### The elastic constant C11 as a criterion for choosing among crystals of space group P-4m2

This section searches 14 crystals of space group P-4m2 for an elastic constant C11 of 154 GPa, with a tolerance of 7 GPa. The calculations use MACE-MPA-0 in MACE and proceed candidate by candidate. Earlier calculations give the mean nearest-neighbour distance of every candidate. These values are collected in the following table.

| candidate | mean nearest-neighbour distance (Å) |
|---|---|
| ScZnAlC2 | 2.23 |
| MgHgS2 | 2.51 |
| AgInTe2 | 2.82 |
| Ga2PN | 2.13 |
| AlInSbP | 2.55 |
| TiNbS4 | 2.53 |
| GaAlN2 | 1.92 |
| VAlN2 | 1.91 |
| MgCuO2 | 1.97 |
| Sc2AlInN4 | 2.05 |
| GaBP2 | 2.11 |
| Cd2SeO | 2.41 |
| LiGa3As2Se2 | 2.49 |
| GePb2C | 2.46 |

Among crystals of space group P-4m2, a larger mean nearest-neighbour distance has in earlier results mostly gone together with a lower elastic constant C11. The search draws on this tendency. Starting with MgCuO2, we obtain 230 GPa. This is too high, so a crystal with a larger mean nearest-neighbour distance comes next. It is Ga2PN, with a mean nearest-neighbour distance of 2.13 Å, and it gives 133 GPa. A linear estimate gives a mean nearest-neighbour distance of about 2.10 Å for the target. Of the candidates left, GaBP2 lies closest, at 2.11 Å. It gives 155 GPa. This lies within the tolerance. This crystal is the one that was sought.